We want the thickness of a hydrogen-capped film with (111) faces at which the band gap of Si (diamond) comes to 1.17 eV, give or take 0.03 eV. Calculations with rSCAN in VASP 6.6.1 should tell us. The crystal structures had been relaxed beforehand with PBEsol. Keep in mind that the calculations can only be done at 6.3, 9.4, 12.5 and 15.7 Å.

At 6.3 Å, the first result is 1.65 eV.
Run one was already at the end of the range, and the value was too high. That leaves one direction to go, so the next run used 12.5 Å. Result: 1.19 eV.
Good enough: it is inside the tolerance band around 1.17 eV, so no further runs are needed.